For Li4AgF5 (C2/m), which biaxial strain in the (001) plane gives a volume per atom of 9.809 Å³, within 0.010 Å³? I find out by running PBEsol calculations in VASP 6.6.1. You can choose among -1.5, -0.75, 0, +0.75 and +1.5 %, since these are the settings at which runs can be done.

My first run, at 0 %, gives 9.742 Å³. The value so far is too low. Since stretching a crystal usually gives it more volume, I know which side to search on, and I try +1.5 % next. It gives 9.871 Å³. The linear estimate from the last two runs is about +0.78 %. I use +0.75 %, the nearest available setting, which gives 9.808 Å³. This meets the target of 9.809 Å³ within the tolerance, and the search stops.